GaAlP2 (P-4m2): finding the strain along [110] under uniaxial stress that gives a chosen volume per atom

Which strain along [110] under uniaxial stress brings the volume per atom of GaAlP2 (P-4m2) to 20.72 Å³, within 0.01 Å³? Calculations with PBE, carried out in the unnamed code, settle this. The available runs are limited to -2.25, -1.5, -0.75 and 0 %.

We begin at 0 %. The result is 20.89 Å³.
At this stage the value is too high. Because stretching a crystal usually gives it more volume, the search moves to -0.75 %. The result is 20.84 Å³.
By a linear estimate, the target lies at about -2.55 %. The closest setting we can use is -2.25 %, which gives 20.72 Å³.
With this result the target is met within the tolerance. In total the search took three runs.